For SnO2 (rutile), the aim was to find the biaxial strain in the (001) plane at which the volume per atom came to 12.11 Å³, to within 0.03 Å³. This was done by calculations with PBE+D3(BJ), using GPAW. Only the settings -1, 0, +1 and +2 % were open to calculation.

Starting at 0 %, the calculation gave 12.29 Å³.

So far the result had been too high. It is known that stretching a crystal usually gives it more volume. The search therefore moved to -1 %, and this gave 12.13 Å³. It fell within the tolerance, so the search stopped at this point.